### Picking a crystal from films with (11-20) faces by its ionisation energy

The task is to find, among 13 films with (11-20) faces, one whose ionisation energy is 3.848 eV, within 0.100 eV. Candidates are calculated one after another with PBEsol in VASP. Earlier calculations give the following values of band gap for the candidates:

```
candidate,crystal structure,film,band gap (eV)
BaSrHgAs2(11-20),P3m1,9.2 Å,0.83
AlBPN(11-20),P3m1,4.7 Å,1.38
MgZnSe2(11-20),P3m1,10.2 Å,2.26
CaAlAs(11-20),P3m1,7.9 Å,0.32
MgZnHgS3(11-20),P3m1,6.0 Å,1.97
Cs2SnF6(11-20),P-3m1,6.3 Å,5.48
Hf2AgN3(11-20),R-3m,8.2 Å,0.97
La3YO6(11-20),P3m1,5.8 Å,2.55
NaBiSeS(11-20),R3m,8.2 Å,1.64
GaP(11-20),wurtzite,5.7 Å,1.03
Al2O3(11-20),R-3c,9.6 Å,3.28
CdSnTe2(11-20),R-3m,4.4 Å,0.78
Mg3TeSeS(11-20),P3m1,10.6 Å,2.12
```

The choice is guided by earlier results for films with (11-20) faces, where a larger band gap mostly went along with a higher ionisation energy. The first candidate is CaAlAs(11-20), with an ionisation energy of 3.316 eV. Because the result is too low, BaSrHgAs2(11-20) is calculated next. Its band gap of 0.83 eV is larger, and it yields 3.877 eV. That matches the target within the tolerance. This crystal is the one we were looking for.